At which share of Ga replaced by Al does the band gap of Ga2O3 (R-3c) reach 7.3 eV, within 0.2 eV? Calculations with r2SCAN in VASP are used to answer this question. Within this study, a crystal can be computed at 0, 25, 50, 75 and 100 % only.

A first calculation at 50 % yields 4.7 eV. The result is too low. To learn which way the value moves, a second calculation is made at 100 %, which returns 7.2 eV. This meets the target within the tolerance, and two runs were needed in all.